### Looking for the right maximum atomic spin moment among crystals that contain cerium

We are looking for a crystal with a maximum atomic spin moment of 0.56 μB, within 0.02 μB, among 12 crystals that contain cerium. The maximum atomic spin moment of each candidate is calculated with LDA in GPAW 26.7.0, one by one. The crystal structures were relaxed beforehand with PBEsol, a different method from the one used for these values. The table below collects the density of states near the Fermi level of each candidate, taken from earlier calculations.

| candidate | structure | DOS within 0.2 eV of the Fermi level (states/eV per atom) |
|---|---|---|
| CeFeRu | Imma | 1.380 |
| CeCoRu | Imma | 1.511 |
| CeAl2Ni | Cmcm | 2.043 |
| CePt | Cmcm | 3.221 |
| Rb3CeF6 | Fm-3m | 1.139 |
| CeCdPd | P-62m | 2.620 |
| CeAu2Si2 | I4/mmm | 1.882 |
| CeIr3B | Pm-3m | 2.585 |
| CeCoSi | P4/nmm | 2.311 |
| CeTl3F6 | Fm-3m | 1.139 |
| Ce2CuO4 | I4/mmm | 1.714 |
| CeHgPd | P-62m | 2.644 |

For crystals that contain cerium, earlier results show that density of states near the Fermi level and maximum atomic spin moment tend to move in opposite directions: a higher density of states near the Fermi level mostly means a smaller maximum atomic spin moment. We use this to pick the next candidate. First up is CeTl3F6, and its maximum atomic spin moment is 0.63 μB. The value lies above the target. A crystal with a higher density of states near the Fermi level should help, so CeFeRu (1.380 states/eV per atom) is next, giving 1.65 μB. The result for CeFeRu moved away from the target, against the rule of thumb, so the density of states near the Fermi level is not all that counts. The search goes on. A value that is too high calls for a higher density of states near the Fermi level, so CePt, whose density of states near the Fermi level is 3.221 states/eV per atom, is calculated next, giving 0.34 μB. The value lies below the target. A crystal with a lower density of states near the Fermi level should help, so CeHgPd (2.644 states/eV per atom) is next, giving 0.40 μB. That is too low, so the next pick has a lower density of states near the Fermi level: CeIr3B, at 2.585 states/eV per atom. It gives 0.00 μB. CeIr3B breaks the rule of thumb. Its result lies further from the target, which shows that the density of states near the Fermi level alone does not decide the outcome. Since the value falls short, we look for a lower density of states near the Fermi level and choose CeCoRu, with 1.511 states/eV per atom. Its result is 0.55 μB. That settles it: this crystal is the one we were after.